This entry seeks the biaxial strain in the (001) plane at which CsTlAs2F12 (P-1) has a mean nearest-neighbour distance of 1.947 Å. A deviation of 0.001 Å is accepted. The runs use PBE in VASP 6.6.1. Only the settings -3.6, -2.4, -1.2 and 0 % are available for runs.

A first calculation at -1.2 % yields 1.944 Å.

It is known that stretching a crystal usually moves its atoms apart. The value reached so far is too low. The next run therefore uses 0 %. Its result is 1.947 Å.

The tolerance is met. The search is complete after two runs.